Below, 15 crystals of space group C2/m that contain oxygen are examined one at a time until one has a density within 0.200 g/cm³ of 8.766 g/cm³. Each density is calculated with r2SCAN in VASP.

Before the search, we already know the mean atomic mass of each candidate, as listed below.

```
candidate  mean atomic mass (u)
Hf2N2O                     80.2
ZrHf2TiO8                  52.0
TaFeO4                     50.1
FeH4Cl2O2                  18.1
Ca2AgO3                    39.3
Mg2TiGeO6                  26.5
TaNO                       70.3
Zr3SnO8                    43.4
TlCu7O4                    59.4
YGaO3                      41.3
Mg2Ge3O8                   30.3
YAl3O6                     26.6
Sc2O3                      27.6
MgZnSiO4                   26.0
LaYO3                      55.2
```

In earlier results for crystals of space group C2/m that contain oxygen, the density was mostly higher when the mean atomic mass was higher. The next candidate is chosen with this in mind.

The first candidate is LaYO3, whose density comes out at 6.087 g/cm³. Too low. Moving to a higher mean atomic mass, the search takes Hf2N2O, at 80.2 u, which returns 11.354 g/cm³. A straight line through the last two results puts the target at a mean atomic mass of about 67.9 u. Of the remaining candidates, TaNO comes nearest (70.3 u), and it gives 8.639 g/cm³. That matches the target of 8.766 g/cm³, so this crystal is the one sought.